Dependence of the volume per atom of CdPbTeSe (R3m) on strain along [11-20] under uniaxial stress

This section finds, by PBEsol calculations in VASP 6.6.1, the strain along [11-20] under uniaxial stress at which the volume per atom of CdPbTeSe (R3m) comes within 0.03 Å³ of 27.73 Å³. Calculations are available only at -3, -1.5, 0, +1.5 and +3 %.

The search begins at 0 % with a result of 27.62 Å³. It is known that stretching a crystal usually gives it more volume. As the value so far is too low, the search continued with +3 %. The result was 27.86 Å³. A straight line through the last two results puts the target near +1.4 %. At +1.5 %, the nearest setting available, the value is 27.74 Å³. This is within the tolerance of the target, and the search ends.